# Target band gap among crystals of space group R3

The task is to find, among 10 crystals of space group R3, a crystal with a band gap of 1.24 eV, within 0.09 eV. Candidates are calculated one at a time with PBE in VASP. The table below gives the known mean atomic mass of each candidate.

| candidate | mean atomic mass (u) |
|---|---|
| Zn4Ni3Pt | 79 |
| Al5GaN6 | 24 |
| Ge7Sn | 78 |
| Ni2PtTeO6 | 54 |
| SrCrFeAsO6 | 37 |
| LuGa2InO6 | 53 |
| VCr3Si4 | 40 |
| ScMnBi2O6 | 61 |
| MgZn4CdO6 | 41 |
| MgTi2MnO6 | 27 |

Earlier results for crystals of space group R3 show that a higher mean atomic mass mostly comes with a smaller band gap. This trend guides the choice of candidates.

1. Candidate 1 is VCr3Si4, and the result is 0.00 eV.
2. Since the value falls short of the target, a crystal with a lower mean atomic mass is chosen next. This is Al5GaN6, at 24 u, which gives 3.60 eV.
3. From a straight line through the last two results, the target corresponds to a mean atomic mass of about 34 u. The nearest candidate left is SrCrFeAsO6, with 37 u. It gives 0.00 eV.
4. A linear estimate based on the last two results points to a mean atomic mass of about 33 u, and MgTi2MnO6, the nearest remaining candidate at 27 u, yields 1.25 eV.

This lies inside the tolerance, which identifies this crystal as the one sought.